Biaxial strain in the (001) plane as a means to set the volume per atom of CoNi2PtSi4 (Pm)

At which biaxial strain in the (001) plane does the volume per atom of CoNi2PtSi4 (Pm) reach 12.802 Å³, within 0.030 Å³? We answer this with PBEsol calculations in CP2K. The accessible settings are restricted to -1.2, 0, +1.2 and +2.4 %.

We begin at 0 % and obtain 12.569 Å³. Because stretching a crystal usually gives it more volume, a value that is too low points to +2.4 %. It gives 12.887 Å³. The linear estimate is about +1.8 %. Its nearest available setting, +1.2 %, returns 12.730 Å³. The search ends without a match. The target of 12.802 Å³ falls between the results for +1.2 % and +2.4 %, adjacent settings, yet neither is within tolerance. The nearest is +1.2 % (12.730 Å³). Interpolating linearly, the target would be reached at about +1.8 %.